For MoP2 (Cmc2_1), the aim is an in-plane stress of 3.648 GPa within 0.900 GPa. The biaxial strain in the (100) plane is varied, and each setting is calculated with LDA in VASP 6.6.1. The calculations are restricted to the following settings: -2, -1, +1 and +2 %.

We begin at +2 %, which yields 7.943 GPa.

With the value too high, the choice of the next setting follows from the fact that more stretching needs more tensile stress. Accordingly, +1 % is tried next, and it yields 4.154 GPa. This is within the tolerance, and the search ends with two runs in total.